The density of Ta3NbWMo3 (Cmm2) is to be brought to 13.582 g/cm³, within 0.010 g/cm³, by a suitable choice of biaxial strain in the (001) plane. The calculations use PBE in VASP 6.6.1. For this question the available settings are -0.5, 0, +0.5 and +1 %. No other values can be computed.

At +0.5 %, the first run yields 13.522 g/cm³. It is known that stretching a crystal usually lowers its density. As the value obtained so far is too low, the search moves to −0.5 %, and the result there is 13.654 g/cm³.

Following a straight line through the last two runs, the target lies near +0.05 %. The next run uses 0 %, the nearest setting, and gives 13.588 g/cm³. Since this falls within the tolerance, the search is complete after three runs.